At which pressure does the band gap of Rb5PI2 (P4/mmm) come to 0.896 eV, within 0.020 eV? The question was answered with PBE+D3 calculations carried out in SIESTA 5.4.2. Runs are available at 0, 0.5, 1 and 2 GPa and at no other settings, which means the setting in question can only be one of these.

The search begins at 0 GPa, where the result is 0.641 eV. The first run sat at one end of the available settings, and its value came out too low. That left settings on one side only, so the search moved to 0.5 GPa, which gave 0.763 eV. A linear estimate from the last two results places the target near 1.05 GPa. The closest setting available is 1 GPa, where the value is 0.887 eV. Since the value is within the tolerance, the search ends at this run, having used three runs in total.